CdS (wurtzite): adjusting biaxial strain in the (11-20) plane to reach a set volume per atom

Runs with PBEsol in VASP search for the biaxial strain in the (11-20) plane that brings the volume per atom of CdS (wurtzite) to 24.591 Å³, within 0.050 Å³. At -2.4, -1.2, 0, +1.2 and +2.4 % a run is possible, and at no other setting.

Run one: +2.4 %, giving 25.352 Å³. Current value: too high. It is known that stretching a crystal usually gives it more volume. Accordingly, 0 % comes next and gives 24.817 Å³. A straight line through the last two runs reaches the target near -1.0 %. The nearest available setting is -1.2 %, which gives 24.566 Å³. Close enough to 24.591 Å³. The search stops after three runs.